The target is a strain normal to the plane of -1.42 % for MgHfSi2O7 (C2), to within 0.20 %. Runs with r2SCAN+D3(BJ)-ATM in the unnamed plane-wave code at different values of the biaxial strain in the (010) plane are used to locate it. The calculations are restricted to the following settings: -2.4, -1.2, +1.2 and +2.4 %.

A first calculation at -2.4 % gives a value of 2.31 %. Because a crystal that is stretched in a plane usually gets thinner across it, a result that is too high tells us which side of the range to try next. We therefore choose +1.2 % and obtain -1.06 %. The direction was right and the step too short. A run further on, at +2.4 %, gives -2.04 %. No available setting meets the tolerance. The neighbouring settings +1.2 % and +2.4 % give results on either side of the target of -1.42 %, but neither is close enough. The closer of the two is +1.2 %, at -1.06 %. A straight line between the two results reaches the target at about +1.6 %.